The task is to find the biaxial strain in the (0001) plane at which NbN (WC type) has a density of 8.85 g/cm³, give or take 0.03 g/cm³. We use r2SCAN in GPAW 26.7.0 and try one setting after another. Only -4.5, -3, -1.5 and 0 % are available as settings for the runs, and any answer must be chosen from among them.

The first run is made at 0 % and gives a value of 8.20 g/cm³. Since the result so far is too low and since stretching a crystal usually lowers its density, the sensible next step is -1.5 %. Running it gives 8.41 g/cm³. The last two runs define a straight line that crosses the target at around -4.6 %. At -4.5 %, the closest setting to that, the result is 8.84 g/cm³. The result lies within the tolerance, which means the search is finished. Reaching 8.85 g/cm³ took three runs.